The task is to find the biaxial strain in the (0001) plane at which Co4Si3Ge (R3) has a density of 7.532 g/cm³, to within 0.010 g/cm³. Calculations with PBEsol, run in VASP, are used for this. Runs can be carried out at -2.25, -1.5, -0.75 and 0 %, and at no other setting.

Starting at 0 %, the calculation gives 7.468 g/cm³. The current value is too low, and stretching a crystal usually lowers its density. Accordingly, -0.75 % is chosen next. It gives 7.535 g/cm³. This agrees with the target of 7.532 g/cm³ to within the tolerance, which ends the search after two runs.